Here the task is to find the biaxial strain in the (001) plane that brings the volume per atom of KLaSn2O6 (I-42m) to 12.965 Å³, with a tolerance of 0.030 Å³. The runs are done with r2SCAN in VASP. Runs are possible at -2, -1, 0, +1 and +2 %, and at no other settings.

To start, I take 0 % and get 13.284 Å³.
The current result is too high. I use the fact that stretching a crystal usually gives it more volume, so -2 % is the natural next step. It gives 12.960 Å³.
That meets the target 12.965 Å³ within the tolerance, and I stop.
An interpolation between the runs puts the exact value of 12.965 Å³ at about -1.97 %.